For InAs (rock salt), the share of In replaced by Ga is sought at which the density equals 6.44 g/cm³, within 0.03 g/cm³. Calculations with PBEsol, carried out in VASP, provide the answer. Only the settings 0, 25, 50, 75 and 100 % are accessible to calculation.

At 0 %, the starting point, the result is 6.98 g/cm³. The first run used a setting at one end of the available range, and its result was too high. Only settings on one side therefore remain, and the next run uses 50 %, which gives 6.68 g/cm³. Drawing a straight line through the two most recent results, one expects the target at roughly 90 %. At 100 %, the nearest setting to this, the value is 6.43 g/cm³. This value lies within the tolerance, so no further runs are needed.

The runs described above are listed below in the order in which they were carried out.

| share replaced (%) | density (g/cm³) |
|---|---|
| 0 | 6.98 |
| 50 | 6.68 |
| 100 | 6.43 |